We looked for a crystal among 10 crystals that contain potassium whose Debye temperature is 438.2 K, with a tolerance of 10.0 K. Each candidate was calculated in turn with PBE in SIESTA. The table below lists the mean nearest-neighbour distance of each candidate, taken from earlier calculations.

| candidate | structure | mean nearest-neighbour distance (Å) |
|---|---|---|
| KPdF3 | cubic perovskite | 2.32 |
| K4H3Br | Pm-3m | 3.09 |
| KSbO3 | R-3 | 2.18 |
| KNiF3 | cubic perovskite | 2.20 |
| K2MgO2 | Immm | 2.31 |
| KNa3I4 | Pm-3m | 3.34 |
| KNaH2 | P4/mmm | 2.67 |
| KZnF3 | cubic perovskite | 2.24 |
| CsK3Cl4 | Pm-3m | 3.30 |
| KTlBr2 | P-3m1 | 3.32 |

Our choice was guided by earlier results for crystals that contain potassium, where those with a larger mean nearest-neighbour distance mostly have a lower Debye temperature.

We started with CsK3Cl4, which gives 194.2 K. The result is too low. KNiF3, with a mean nearest-neighbour distance of 2.20 Å, is a candidate with a smaller mean nearest-neighbour distance, and it gives 435.2 K. This matches 438.2 K within the tolerance, so the search is over.